# Search among crystals that contain oxygen for a given volume per atom

Which of 15 crystals that contain oxygen had a volume per atom of 14.895 Å³, to within 0.200 Å³, was determined by calculating one candidate at a time with PBEsol in VASP.

The table below gave the known mean atomic mass of each candidate.

| candidate | mean atomic mass (u) |
|---|---|
| RuGeO4 (Cmmm) | 39.62 |
| TiGaO3 (R-3) | 33.12 |
| W2MoSnO8 (Immm) | 59.19 |
| TiSeO4 (Cmmm) | 31.81 |
| TaNbAs2O8 (Pm) | 45.97 |
| HfSi3O8 (Immm) | 32.56 |
| La2ScGaO6 (P4/mmm) | 48.85 |
| Nd2AlGaO6 (R-3) | 48.12 |
| Mg2Ga3InO8 (R-3m) | 35.76 |
| Mg4ZrSnO8 (F-43m) | 31.08 |
| ZrNiO3 (R3c) | 39.58 |
| SnPbO3 (R32) | 74.78 |
| Ba2SrPbO (P4/mmm) | 117.10 |
| ZrNb3O8 (Pmmm) | 41.49 |
| Ti3NbO8 (C2/m) | 30.37 |

Among crystals that contain oxygen, a higher mean atomic mass had mostly gone with a larger volume per atom in earlier results, and the candidates were chosen accordingly. The search started with Ti3NbO8, for which the result was 10.709 Å³. A result that low called for a higher mean atomic mass. The next candidate, Nd2AlGaO6, with a mean atomic mass of 48.12 u, gave 10.880 Å³. The result fell short of the target, and W2MoSnO8, whose mean atomic mass was 59.19 u, was chosen for its higher mean atomic mass. It gave 11.501 Å³. The value lay below the target. SnPbO3, with a higher mean atomic mass of 74.78 u, was calculated next and gave 14.861 Å³. This crystal was the one sought, and no further candidates were examined.